The question here is at which pressure the density of LuScSi2O7 (C2) reaches 4.97 g/cm³, within 0.01 g/cm³. I answered it with SevenNet-0+D3(BJ) calculations in SevenNet 0.13.0. I should say that runs are possible at 0, 2, 4 and 8 GPa and at nothing in between.

Starting at 0 GPa, the result was 4.88 g/cm³.

The value so far is too low. Since pressure raises the density, the next setting belongs on the side that corrects this, so I tried 4 GPa, which gives 5.01 g/cm³.

A straight line through the last two runs reaches the target at about 2.8 GPa. The nearest setting available is 2 GPa, which gave 4.94 g/cm³.

2 GPa and 4 GPa are neighbouring settings, and the target of 4.97 g/cm³ lies between their results, but neither comes within the tolerance. The closer of the two is 2 GPa, at 4.94 g/cm³. A straight line between the two results would reach 4.97 g/cm³ at about 2.9 GPa.

I have collected all of these runs in the table below, kept in the order in which they were made.

```
pressure (GPa)  density (g/cm³)
0                          4.88
4                          5.01
2                          4.94
```